Candidates are calculated one after another until one has a band gap of 2.17 eV, within 0.09 eV. The pool holds 15 crystals of space group Cm. The method is PBEsol in Quantum ESPRESSO.

The following table shows the formation energy for each candidate. The values come from earlier calculations.

\begin{tabular}{lr}
\hline
candidate & formation energy (eV/atom) \\
\hline
Ba3HfTi2O9 & -3.31 \\
YSc3InN5 & -1.57 \\
AlB3PN3 & -0.70 \\
AlGa2InSb4 & -0.09 \\
Mn2MoSiO7 & -2.03 \\
YSc2InO6 & -3.04 \\
Al4GaAsP4 & -0.51 \\
Ge3Sn & 0.05 \\
AlGa5As2N4 & -0.37 \\
Au3Sn2Sb2 & -0.06 \\
AlIn4As3N2 & -0.02 \\
Al6GaAs6P & -0.44 \\
AlIn4Sb3As2 & -0.13 \\
Mg2SnSe2O2 & -1.37 \\
Al3Ga2InPN5 & -0.64 \\
\hline
\end{tabular}

This search draws on earlier results for crystals of space group Cm. In those, the band gap was mostly smaller when the formation energy was higher. The next candidate is chosen accordingly.

1. First, Au3Sn2Sb2 is calculated. It gives 0.00 eV.
2. The result falls short. Next comes Mn2MoSiO7, with a lower formation energy of −2.03 eV/atom. The calculation gives 0.47 eV.
3. The value is too low. The search moves to a lower formation energy. For Ba3HfTi2O9, with −3.31 eV/atom, the result is 2.21 eV.

The crystal matches the target within the tolerance. No further candidates are needed.